**Matching a prescribed Debye temperature within a set of crystals that contain tantalum**

Calculations with r2SCAN in GPAW are used, one candidate at a time, to find which of 10 crystals that contain tantalum has a Debye temperature of 253.09 K to within 7.00 K. The table below lists the volume per atom of each candidate, taken from earlier calculations.

\begin{tabular}{lrr}
\hline
candidate & structure & volume per atom (Å³) \\
\hline
TaC & zinc blende & 13.928 \\
TaAl & P4/mmm & 16.630 \\
TaFe & CsCl type & 14.483 \\
LiTaRu2 & Heusler & 14.107 \\
TaNb & CsCl type & 18.073 \\
TaW & Imma & 16.926 \\
TaC & NiAs type & 11.725 \\
HfTaB2 & P4/mmm & 12.958 \\
TaAs & NiAs type & 17.347 \\
TaIr3 & Cu3Au type & 14.855 \\
\hline
\end{tabular}

The choice of the next candidate draws on earlier results for crystals that contain tantalum: there, a larger volume per atom mostly accompanies a lower Debye temperature.

With TaW as the first candidate, the result is 291.20 K.

To bring the value down, the next candidate is TaNb, whose volume per atom is larger at 18.073 Å³. The result is 254.95 K.

This crystal is therefore the one that was sought.